## Finding the biaxial strain in the (001) plane that sets the volume per atom of Ti3VC2N2 (Cm)

This search looks for the biaxial strain in the (001) plane at which Ti3VC2N2 (Cm) has a volume per atom of 9.1 Å³, within 0.1 Å³. Each run uses PET-MAD-S 1.6 in UPET. Runs are available only at -3.6, -2.4, -1.2 and 0 %.

The search starts at 0 %. The result is 9.6 Å³. The last result was too high. The next setting was chosen on the side indicated by a known effect. That effect is that stretching a crystal usually gives it more volume. With −2.4 %, the value is 9.3 Å³. A linear estimate from the last two runs puts the target near −4.0 %. The closest setting is −3.6 %, which gives 9.1 Å³. The search finished after three runs. The last result is within the tolerance.